At which biaxial strain in the (001) plane does the strain normal to the plane of CdF2 (fluorite) reach -1.28 %, within 0.10 %? Calculations with AM05 in SIESTA answer the question. Calculations are available only at -1.6, -0.8, +0.8 and +1.6 %.

The first run, at -0.8 %, gives 0.48 %.

So far the value is too high. It is known that a crystal that is stretched in a plane usually gets thinner across it, and this points to +1.6 % as the next setting. The calculation there gives -1.28 %.

That is close enough to the target of -1.28 %, and the search stops here.